The question here is which thickness of a film with (110) faces gives Al2RhRu (P4/mmm) a density of states near the Fermi level of 0.689 states/eV per atom, within 0.004 states/eV per atom, and we settled it with PBE calculations in VASP. The available runs are restricted to 4.2, 6.4, 8.5 and 10.6 Å, and intermediate settings were not computed.

At 4.2 Å, the starting point, the result is 1.029 states/eV per atom. With the first run at an extreme setting giving too high a value, there was only one way to go, and 8.5 Å was run next, giving 0.687 states/eV per atom. With 0.687 states/eV per atom at 8.5 Å, the target of 0.689 states/eV per atom is met, and the search ends after two runs.